Crystals of space group I-43d: selection by minimum optical phonon frequency

The question addressed was which of 8 crystals of space group I-43d would have a minimum optical phonon frequency of 62.72 cm⁻¹ with a tolerance of 0.70 cm⁻¹. Calculations with PET-OMat-S in UPET were performed on one candidate at a time. The table below gives the volume per atom of every candidate, as known from previous calculations.

```
candidate,volume per atom (Å³)
Sr4Pb3,38.407
Sn3N4,15.266
Sr4As3,30.793
Hf3P4,17.177
Sr4Sn3,36.932
Hf3As4,19.296
Sr4P3,28.661
Si3Sb4,27.620
```

Earlier work on crystals of space group I-43d had shown a general tendency for a larger volume per atom to accompany a lower minimum optical phonon frequency, and the search followed this tendency.

For Sr4Sn3, the first candidate, the calculated minimum optical phonon frequency was 45.83 cm⁻¹. The value lay below the target, so the search moved to a smaller volume per atom. For Si3Sb4, with 27.620 Å³, the calculation gave 47.70 cm⁻¹. As the value fell short of the target, the next candidate was Hf3P4, whose volume per atom was smaller at 17.177 Å³. The result was 63.10 cm⁻¹. The crystal was therefore the one sought, and the search concluded.